I used SevenNet-l3i5 in SevenNet to find which of 14 crystals of two elements reaches a longitudinal speed of sound of 4.775 km/s. The tolerance was 0.200 km/s, and each run covered one candidate.

The mean nearest-neighbour distance of every candidate is already known from earlier calculations. I have listed them below.

| candidate | mean nearest-neighbour distance (Å) |
|---|---|
| Ga2O3 (R-3c) | 1.95 |
| RuSi (CsCl type) | 2.55 |
| TiMo7 (Cmmm) | 2.72 |
| ScN (rock salt) | 2.26 |
| V3Si (Pm-3n) | 2.42 |
| Ti5Se4 (I4/m) | 2.58 |
| PtSi4 (Ccce) | 2.42 |
| ZrO2 (Pca2_1) | 2.10 |
| InSb (zinc blende) | 2.88 |
| SrHg (CsCl type) | 3.48 |
| IrGe (C2/m) | 2.53 |
| Ta3S4 (P6_3/m) | 2.48 |
| ZnTe (wurtzite) | 2.68 |
| Si7Ge3 (Cm) | 2.38 |

The choice was guided by earlier results for crystals of two elements. In those, a larger mean nearest-neighbour distance mostly came with a lower longitudinal speed of sound. ZrO2 came first. Its longitudinal speed of sound is 7.348 km/s. The result is above the target. I moved to a crystal with a larger mean nearest-neighbour distance, Ti5Se4 with 2.58 Å. It comes out at 4.791 km/s. So Ti5Se4 fits, with a result of 4.791 km/s. I needed two runs to get there.